The aim is to find, among 11 films that contain zinc, one with a work function of 3.953 eV (tolerance 0.060 eV). Each candidate is calculated in turn with PBE in VASP 6.6.1.

Each candidate's mean nearest-neighbour distance, from earlier calculations:

```
candidate        crystal structure                    film  mean nearest-neighbour distance (Å)
SrZn2Si2(010)                 Imm2                   8.9 Å                                2.635
LiZn3(0001)               P6_3/mmc                   6.6 Å                                2.744
Zn2Cu3(001)                   Immm                   6.7 Å                                2.528
ZnCuS4(001)                 P2_1/c                  11.9 Å                                2.185
ZnNi2Cu(110)               Heusler                   6.1 Å                                2.445
ZnIn2(101)                  I4/mcm                   8.7 Å                                2.878
ZnRuB4(110)                   Pmm2                   9.8 Å                                1.827
Li2ZnPd4Sn(110)                  –  9 Å, Zn at the surface                                2.624
Mg4ZnPd(100)                  C2/m                  20.1 Å                                2.767
Mg2Zn(101)                  I4/mmm                  12.4 Å                                2.857
Na2ZnHgSb2(100)                  –  9 Å, Hg at the surface                                2.941
```

Earlier results show that, for films that contain zinc, the work function is mostly smaller when the mean nearest-neighbour distance is larger. This guides which candidate comes next.

First up is Mg4ZnPd(100): 3.207 eV.

Below the target, hence ZnNi2Cu(110) next, whose mean nearest-neighbour distance of 2.445 Å is smaller. Result: 4.785 eV.

The last two results, joined by a straight line, suggest a mean nearest-neighbour distance of roughly 2.615 Å. The remaining candidate nearest to it, Li2ZnPd4Sn(110) at 2.624 Å, yields 3.967 eV.

That matches 3.953 eV within tolerance, and this crystal is the one looked for, found after three runs.